For Zn3CdHgSe5 (Imm2), the biaxial strain in the (001) plane giving a mean nearest-neighbour distance of 2.5036 Å within 0.0010 Å is located with r2SCAN calculations in VASP 6.6.1. Only 0, +1, +2 and +3 % are supported as settings for new runs.

A first run is made at +2 %, giving 2.5167 Å.

It is known that stretching a crystal usually moves its atoms apart. With the current value too high, 0 % was therefore chosen next, and 2.5037 Å was obtained.

Since the target is reached within the tolerance, the search is complete.